We look for a crystal with a minimum direct gap of 6.282 eV, give or take 0.200 eV, among 11 crystals that contain beryllium. The minimum direct gap is computed for one candidate after another, with r2SCAN+rVV10 in VASP 6.6.1.

The table below lists the mean nearest-neighbour distance for each candidate, taken from earlier calculations.

```
candidate	mean nearest-neighbour distance (Å)
ZnBeS2 (P3m1)	2.1634
BeCl2 (Ibam)	2.0282
BeSnP2 (I-42d)	2.2719
Be2C (antifluorite)	1.8731
BeSnSb2 (I-42d)	2.5509
BeS (NiAs type)	2.3098
BeBrCl (Pbam)	2.0827
BeCdSeS (P3m1)	2.2896
BePbS2 (P3m1)	2.3066
BeSe (zinc blende)	2.2327
BeTe (P-3m1)	2.4568
```

Earlier results for crystals that contain beryllium show that those with a larger mean nearest-neighbour distance mostly have a smaller minimum direct gap, which helps choose where to look next.

First up is BeCl2, with a minimum direct gap of 7.208 eV. Being too high, this points towards a larger mean nearest-neighbour distance. The candidate BeBrCl, with a mean nearest-neighbour distance of 2.0827 Å, gives 6.379 eV. That meets the target: BeBrCl gives 6.379 eV, close enough to 6.282 eV. This took two runs.